The question was at which pressure GaIn5Sb6 (P3m1) would have a lattice parameter c of 21.5477 Å, to within 0.0400 Å. Calculations with PBEsol in GPAW 26.7.0 were used to answer it. We were able to run the calculations at 0, 2, 4, 6 and 8 GPa and at no other settings.

The search began at 4 GPa, with a result of 21.9143 Å. At this point the value was too high. From physics, pressure usually shortens the lattice parameters. Following this, 6 GPa was run next and gave 21.7179 Å. From a straight line through the two most recent runs, the target lay at about 7.7 GPa. The next run was made at 8 GPa, the nearest available setting, and gave 21.5465 Å. This was within the tolerance of the target, so the search ended.